Finding a target band gap among crystals that contain sulfur

Finding which of the 16 crystals that contain sulfur has a band gap of 3.20 eV, within 0.10 eV, meant calculating the candidates one after the other, which I did with WC in GPAW 26.7.0. Before these calculations, the structures were relaxed with HSE06. I started from the known mean atomic mass of each candidate, listed in the table below.

```
candidate   structure  mean atomic mass (u)
InAgS2          I-42d                  71.7
In2S3            R-3c                  65.2
CdPb5S6          C2/m                 111.7
GeS2            I-42d                  45.6
ZnGaAsS           R3m                  60.5
Cu2HgSiS4       I-42m                  60.5
Mg6SeS5         P-62m                  32.1
Cu2ZnSnS4         I-4                  54.9
Pb8Te3SeS4         Pm                 140.5
Pb4TeSeS2        P2/m                 137.4
Pb2SeS           R-3m                 131.4
ScAgS2          I-42d                  54.2
Cd6SeS5         P-62m                  76.1
Cd4SeS3            Cm                  78.1
MgS          P4_2/mnm                  28.2
ScInAg2S4         I-4                  63.0
```

Among crystals that contain sulfur, a higher mean atomic mass has mostly gone with a smaller band gap in earlier results, which helped decide which candidate to try.

My first choice was CdPb5S6, and its band gap turned out to be 0.81 eV. That is too low, so next I took a crystal with a lower mean atomic mass: MgS, whose mean atomic mass is 28.2 u. It gave 3.16 eV. That matches 3.20 eV, so this crystal is the one the search was after.